Screening films that contain oxygen for a given net spin moment per atom

Among 10 films that contain oxygen, we look for a net spin moment per atom of 0.4 μB, within 0.1 μB. The net spin moment per atom of each candidate is calculated in turn, with r2SCAN in VASP. The crystal structures were relaxed beforehand with a different method, PBEsol. The following table gives the density of states near the Fermi level for each candidate, as obtained in earlier calculations.

```
candidate          crystal structure                     film  DOS within 0.2 eV of the Fermi level (states/eV per atom)
Nd2CuO4(100)                  I4/mmm                    3.9 Å                                                       0.55
Ti3O5(001)                      Cmcm                    9.9 Å                                                       0.34
Cr5S4O6(001)                       –    7 Å, S at the surface                                                       0.28
Fe2O3(0001)                     R-3c                    8.8 Å                                                       0.63
TiCoO3(0001)                     R-3                    9.2 Å                                                       0.46
VAlO3(0001)                      R-3                    9.1 Å                                                       0.62
V5Se2O8(100)                       –  11 Å, Se at the surface                                                       0.36
Ti3Nb3Se2O10(100)                  –  10 Å, Se at the surface                                                       0.36
Ti8Cr4C3O3(110)                    –   7 Å, Cr at the surface                                                       0.42
Cu3SeO2(101)                       –   8 Å, Se at the surface                                                       0.32
```

Among films that contain oxygen, a higher density of states near the Fermi level has mostly gone with a larger net spin moment per atom in earlier results. This tells us where to look first. The first candidate is Ti3O5(001), and its net spin moment per atom comes out as 0.1 μB. Too low. We therefore choose TiCoO3(0001), with a higher density of states near the Fermi level of 0.46 states/eV per atom, and obtain 0.6 μB. Drawing a straight line through the two latest results, we expect the target at a density of states near the Fermi level of about 0.41 states/eV per atom. We take Ti8Cr4C3O3(110), at 0.42 states/eV per atom, and obtain 0.6 μB. To bring the result down, we pick a crystal with a lower density of states near the Fermi level, namely V5Se2O8(100) at 0.36 states/eV per atom. The calculation gives 0.4 μB. So this crystal fits the target within the tolerance, and we stop here.